This section looks for the biaxial strain in the (001) plane at which the density of Ga4SbAs2P3 (Cm) comes to 4.531 g/cm³ (to within 0.009 g/cm³). The calculations use GFN1-xTB in tblite 0.8.0. A run may be requested at -2, -1, 0, +1 and +2 %, but not at any other setting.

We begin at 0 %, which gives 4.487 g/cm³.

The value so far is too low. Since stretching a crystal usually lowers its density, the next setting to try is -1 %, which gives 4.533 g/cm³.

That is close enough to the target to count, and the search ends here.